For SrCaRu2O6 (I-42m), the aim is to find the biaxial strain in the (001) plane at which the density comes to 5.77 g/cm³, within 0.01 g/cm³, using SevenNet-l3i5 calculations in SevenNet. Only the settings -0.5, 0, +0.5 and +1 % were available for the runs.

At 0 %, the first run yields 5.81 g/cm³. It is known that stretching a crystal usually lowers its density. With the present value too high, the next run therefore uses +0.5 %, which yields 5.77 g/cm³. Since this result is close enough to the target of 5.77 g/cm³, the search ends.